Among 10 films with (11-20) faces, the aim is to find a crystal with an ionisation energy of 5.04 eV, within 0.07 eV. Each candidate is calculated in turn, using HSE06@PBE in GPAW 26.7.0. A prior relaxation with PBE provided the crystal structures on which these calculations are based. For each candidate, the band gap is known from previous calculations. The values are as follows.

| candidate | crystal structure | film | band gap (eV) |
|---|---|---|---|
| MgCdSeS(11-20) | R3m | 8.4 Å | 3.0 |
| Li3As(11-20) | P6/mmm | 9.0 Å | 1.7 |
| CsNaCl2(11-20) | R-3m | 6.7 Å | 5.2 |
| Zn6Cd2SeS7(11-20) | – | 8 Å, Se at the surface | 3.2 |
| Y2O3(11-20) | P-3m1 | 3.7 Å | 4.2 |
| Mg2SeS(11-20) | R3m | 6.2 Å | 3.7 |
| SiGe(11-20) | P3m1 | 7.9 Å, H-capped | 1.8 |
| MgCd2Te3(11-20) | P3m1 | 7.0 Å | 2.4 |
| AlN(11-20) | wurtzite | 7.8 Å | 3.9 |
| Zn2CdTe3(11-20) | P3m1 | 6.7 Å | 2.3 |

Earlier results for films with (11-20) faces indicate that a larger band gap mostly goes with a higher ionisation energy, and the workflow uses this to choose among the candidates.

The first calculation, for MgCdSeS(11-20), yields 6.81 eV. This is too high, so the next candidate should have a smaller band gap. The choice is SiGe(11-20), whose band gap is 1.8 eV, and it gives 4.99 eV. This crystal is therefore the one the search was looking for, and the search ends after two runs.